Search over pressure for PbTe (CsCl type). Target lattice parameter a: 3.90 Å within 0.01 Å. Each run is a PET-MAD-S 1.6 calculation in UPET 0.3.1. The choice is limited to 0, 1.5, 3 and 4.5 GPa. Runs at other settings are not possible.

The search starts at 0 GPa, which gives 3.99 Å. Current value: too high. Since pressure usually shortens the lattice parameters, the search moves toward 3 GPa. The run at 3 GPa gives 3.90 Å. The value is within the tolerance. The target was 3.90 Å. Runs made: two runs.